Finding the share of Br replaced by Cl at which CsRbSnBr6 (F-43m) reaches a given band gap

In this exercise we look for the share of Br replaced by Cl at which CsRbSnBr6 (F-43m) has a band gap of 1.38 eV, within 0.06 eV. The calculations are done with PBE in VASP 6.6.1. In this exercise the calculations can be carried out only at the settings 0, 33.3, 66.7, 83.3 and 100 %, so the answer must be chosen from among these values.

Starting at 83.3 %, we find 2.22 eV. The value is above the target. Since one run alone does not show the direction, we try 100 % next and obtain 2.61 eV. Drawing a straight line through the last two results, we expect the target near 47 %. We therefore run at 33.3 %, the closest setting available, and obtain 1.56 eV. Since the last step helped but fell short, we go on to 0 %, which gives 1.38 eV. Since this is close enough to the target of 1.38 eV, no further runs are needed.